This section searches 12 crystals of space group R3m for one with a bulk modulus of 156.06 GPa, to within 4.00 GPa. Candidates are calculated one at a time with GFN1-xTB in tblite.

Earlier calculations provide the mean nearest-neighbour distance of each candidate, and the table below summarises them.

| candidate | mean nearest-neighbour distance (Å) |
|---|---|
| Si3Sn7 | 2.628 |
| Ga5In2As7 | 2.481 |
| Al7As3P4 | 2.387 |
| In5As2P3 | 2.592 |
| Si4GeSnN8 | 1.882 |
| In4As3P | 2.610 |
| Al5P4N | 2.284 |
| Al3Ga2AsP4 | 2.408 |
| Al4AsP2N | 2.251 |
| HfSi4PbN8 | 1.910 |
| Si3Ge7 | 2.476 |
| Ga7As2P5 | 2.447 |

For crystals of space group R3m, it is known from earlier results that the mean nearest-neighbour distance and the bulk modulus mostly move in opposite directions: those with a larger mean nearest-neighbour distance tend to have a lower bulk modulus. This served as a guide in choosing.

1. The search begins with Si3Sn7, for which the calculation gives 60.80 GPa.
2. This is too low, so a crystal with a smaller mean nearest-neighbour distance is tried next: Al4AsP2N, whose mean nearest-neighbour distance is 2.251 Å. It gives 71.19 GPa.
3. As this is below the target, the next candidate is Si4GeSnN8, whose mean nearest-neighbour distance of 1.882 Å is smaller. Its calculation yields 212.21 GPa.
4. The value exceeds the target, and the search therefore moves to a larger mean nearest-neighbour distance. For HfSi4PbN8, with a mean nearest-neighbour distance of 1.910 Å, the result is 165.96 GPa.

After four runs, the search stops here. The mean nearest-neighbour distance of the wanted crystal should lie between 1.910 Å and 2.251 Å, as follows from the results gathered so far and from the rule used to guide the search. No untried candidate has a mean nearest-neighbour distance in this range, and the nearest value found was 165.96 GPa for HfSi4PbN8.